At what biaxial strain in the (001) plane does the volume per atom of LaHg (CsCl type) reach 30.261 Å³, within 0.010 Å³? We answer this with calculations using CHGNet 0.3.0 in the chgnet package. Only the following settings are available for runs: -1.5, 0, +1.5 and +3 %.

The first run, at 0 %, gives 30.198 Å³. Our current result is too low. We know that stretching a crystal usually gives it more volume, and this tells us to move to +3 %. There the value is 30.377 Å³. From a straight line through the last two points we estimate +1.1 %. The closest setting available is +1.5 %, giving 30.260 Å³. That is within the tolerance, and the search is complete.